We search for the biaxial strain in the (110) plane at which the in-plane stress of NaLaHf2O6 (I-42m) equals -3.44 GPa within 0.70 GPa, using PBE in VASP. Runs can only be done at -2, -1, +1 and +2 %. Nothing in between is available.

The search begins at +1 %, with a result of 3.45 GPa.

The value so far is too high. Since more stretching needs more tensile stress, the next run moves to -1 %, which gives -3.78 GPa.

The target of -3.44 GPa is met within the tolerance, and the search finishes after two runs.